The question is which biaxial strain in the (001) plane brings the minimum direct gap of SrTiO3 (cubic perovskite) to 4.257 eV, within 0.005 eV. Calculations with GLLB-SC in GPAW answer it. The calculations use structures relaxed earlier with LDA. Runs are available only at -1.6, -0.8, 0, +0.8 and +1.6 %.

The first run, at 0 %, gives 4.305 eV.

The result exceeds the target, but one point does not fix the direction. Second run at +0.8 %: 4.260 eV.

The target was 4.257 eV. This result is within tolerance, and the search stops here.